Target: an electron affinity of 4.53 eV, within 0.04 eV. Candidates: 10 films that contain phosphorus. Method: LDA in Quantum ESPRESSO 7.5, one calculation at a time. Below is the mean nearest-neighbour distance for each candidate, taken from earlier calculations.

```
candidate,crystal structure,film,mean nearest-neighbour distance (Å)
ZnSiAsP(11-20),R3m,7.7 Å,2.239
B5P3N2(110),–,"8 Å, N at the surface",1.729
Ga3AsP2(100),I-4m2,3.9 Å,2.286
B5As2P3(110),–,"8 Å, As at the surface",1.917
InP(110),zinc blende,12.4 Å,2.503
InBP2(11-20),R3m,3.6 Å,2.020
K3P(0001),P6_3/mmc,4.9 Å,3.264
Al2Ga3P5(010),Cm,7.7 Å,2.314
Al4As3P(10-10),–,"14 Å, P at the surface",2.378
Al2Ga3As2P3(11-20),R3m,7.8 Å,2.345
```

The choice rests on earlier results for films that contain phosphorus. In these, the electron affinity mostly falls as the mean nearest-neighbour distance rises.

1. First candidate: B5As2P3(110), giving 5.10 eV.
2. The last result is too high. So a crystal with a larger mean nearest-neighbour distance is next: ZnSiAsP(11-20), with 2.239 Å. It gives 4.92 eV.
3. The result is above the target. So the next pick is Al4As3P(10-10), with a larger mean nearest-neighbour distance of 2.378 Å. It gives 4.14 eV.
4. Linear estimate from the last two results: a mean nearest-neighbour distance of about 2.308 Å. The nearest remaining candidate is Al2Ga3P5(010) (2.314 Å). Result: 4.53 eV.

Al2Ga3P5(010) reaches the target with 4.53 eV.